**Cu2GeTe3 (Imm2): the biaxial strain in the (100) plane required for a prescribed strain normal to the plane**

For Cu2GeTe3 (Imm2), we searched for the biaxial strain in the (100) plane yielding a strain normal to the plane of −0.88 % within 0.20 %, with each run calculated at the PET-OMat-S level in UPET. Runs can be carried out only at -2, -1, +1 and +2 %, with no intermediate settings.

We began at −1 %, which yields 1.13 %. So far the value is too high. It is known that a crystal that is stretched in a plane usually gets thinner across it, and the search therefore continues with +2 %, for which we obtain −1.75 %.

According to a linear estimate from the last two runs, the target is reached at about +1.1 %. At +1 %, the closest available setting, we find −0.83 %. After three runs, the setting +1 % yields −0.83 %, which satisfies the target of −0.88 %.